Calculations with PET-OMAD-S in UPET 0.3.1 determine the share of Pb replaced by Ge at which the bulk modulus of PbSe (rock salt) comes to 65 GPa, within 2 GPa. The available settings are limited to 0, 25, 50, 75 and 100 %.

The search starts at 50 %, which gives 54 GPa. This is too low, and one run does not show which way to go. A second run at 100 % gives 71 GPa. A linear estimate points to roughly 82 %, so the next run is at the nearest setting, 75 %. It gives 62 GPa. Between the adjacent settings 75 % and 100 %, the result passes the target of 65 GPa. Both values miss the tolerance. The best available is 75 %, giving 62 GPa. Interpolating linearly, the target would be reached at about 83 %.